### Finding the biaxial strain in the (001) plane that gives MgZnCdO3 (Cm) a chosen strain normal to the plane

Calculations with SevenNet-l3i5 in SevenNet are used to find out at which biaxial strain in the (001) plane the strain normal to the plane of MgZnCdO3 (Cm) equals -1.429 %, within 0.300 %. Only the following settings are available for runs: -3, -1.5, +1.5 and +3 %.

A first calculation at -3 % yields 3.081 %. The value so far is too high. Since a crystal that is stretched in a plane usually gets thinner across it, the next setting should be -1.5 %. The run at -1.5 % gives 1.566 %.

From a straight line through the last two points we estimate +1.5 %. The closest setting available is +1.5 %, giving -1.618 %. Since this is within the tolerance, the search is finished after three runs.